### Dependence of the lattice parameter c of GaInSb2 (P3m1) on share of Sb replaced by Sn

At which share of Sb replaced by Sn does GaInSb2 (P3m1) reach a lattice parameter c of 7.760 Å, within 0.009 Å? This is determined by calculations with RPBE in SIESTA 5.4.2. The permitted settings are 0, 5.56, 12.5 and 25 %. No other values can be requested.

Run 1: 5.56 %, result 7.629 Å. This is too low. A single run does not show which direction raises the value, so a second run is made at 25 %. It gives 7.763 Å. The result matches 7.760 Å within the tolerance. The search ends after two runs.